Among 9 crystals of space group P3m1 that contain chlorine, one with a Young's modulus of 26.2 GPa within 3.0 GPa is the goal. We compute the Young's modulus candidate by candidate with PET-OMat-S in UPET 0.3.1.

Previous calculations fix the formation energy of every candidate. The table below gathers these results.

```
candidate	formation energy (eV/atom)
LiAgCl2	-1.2800
CoNiPCl	-0.1537
Cd2PCl	-0.4517
Co2NCl	-0.0154
Cs3SbAsCl9	-1.5656
Cd2AsCl	-0.4601
Fe2NCl	-0.1833
MgCdAsCl	-0.6593
Cu2NCl	0.2035
```

The search draws on a trend among crystals of space group P3m1 that contain chlorine: in earlier results, those with a higher formation energy mostly show a higher Young's modulus. For the first candidate, Co2NCl, the calculation gives 78.7 GPa. That is too high, so the next candidate has a lower formation energy: LiAgCl2, at -1.2800 eV/atom. It gives 14.9 GPa. The value lies below the target, and MgCdAsCl, with a higher formation energy of -0.6593 eV/atom, comes next. The calculation yields 26.9 GPa. With this result, the search has found the crystal it looks for.